Matching a wanted volume per atom for Co2Ir (I4/mmm) by adjusting the pressure

For Co2Ir (I4/mmm), which pressure brings the volume per atom to 12.225 Å³, within 0.020 Å³? Each trial is a PW91 calculation in VASP 6.6.1. The available settings are 0, 2.5, 5 and 10 GPa. There are no runs at any other setting.

The first calculation, at 10 GPa, yields 11.761 Å³. Current value: too low. The physics says that pressure lowers the volume per atom, so the next setting is 2.5 GPa, and it yields 12.096 Å³.

A straight line through the last two runs reaches the target at about -0.4 GPa. The nearest available setting is 0 GPa, which gives 12.222 Å³. That is close enough to 12.225 Å³, within the tolerance, so the search ends after three runs.

All runs so far, in the sequence in which they were made, are collected below.

```
pressure (GPa)  volume per atom (Å³)
10                            11.761
2.5                           12.096
0                             12.222
```